Which of 12 crystals that contain phosphorus has a density of 6.685 g/cm³, within 0.100 g/cm³? We calculate the density with r2SCAN in the unnamed plane-wave code, one candidate at a time.

The table gives the known mean atomic mass of each candidate.

| candidate | structure | mean atomic mass (u) |
|---|---|---|
| Al5GaP6 | Pmm2 | 33 |
| Al3Ga2P5 | C2 | 38 |
| GaIn2AsP2 | Cm | 73 |
| AlIn2P3 | P3m1 | 58 |
| BaRu2P2 | I4/mmm | 80 |
| Ga4P3N | R3m | 48 |
| InPSe2S2 | C2 | 61 |
| Hf2Sn2PI | P4mm | 125 |
| CuAg2PS4 | I-4 | 55 |
| BePbP2 | R3m | 70 |
| Ga2SbP | Pm | 73 |
| Ga2SbP | F-43m | 73 |

Earlier results for crystals that contain phosphorus show a trend: the mean atomic masses and densities mostly rise together. This trend steers the choice of the next candidate.

For CuAg2PS4, the first candidate, the calculation gives 4.568 g/cm³. That is too low, so the next candidate has a higher mean atomic mass: BaRu2P2, at 80 u. It gives 6.689 g/cm³. The result matches the target of 6.685 g/cm³ within the tolerance. This is the crystal the search looks for.